**Identifying a crystal with a specified band gap among crystals of space group P4/nmm that contain selenium**

The aim was to find which of 8 crystals of space group P4/nmm that contain selenium has a band gap of 2.681 eV, within 0.100 eV. Candidates were calculated one after another using r2SCAN in GPAW.

The following table reports, for each candidate, the mean nearest-neighbour distance obtained in earlier calculations.

```
candidate  mean nearest-neighbour distance (Å)
HfSiSe                                  2.6845
CsNaSe                                  3.2089
NaAgSe                                  2.8241
CsRbSe                                  3.5496
KLiSe                                   2.8736
Cd2TeSe                                 2.8243
KNaSe                                   3.0903
Pb2SeS                                  2.9880
```

The search is guided by a trend seen in earlier results for crystals of space group P4/nmm that contain selenium. In these, a larger mean nearest-neighbour distance is mostly accompanied by a larger band gap. The first candidate was NaAgSe, with a band gap of 0.729 eV. To raise the result, the next candidate needed a larger mean nearest-neighbour distance. CsNaSe, with 3.2089 Å, gave 2.694 eV. It is therefore the crystal that was looked for. The search required two runs.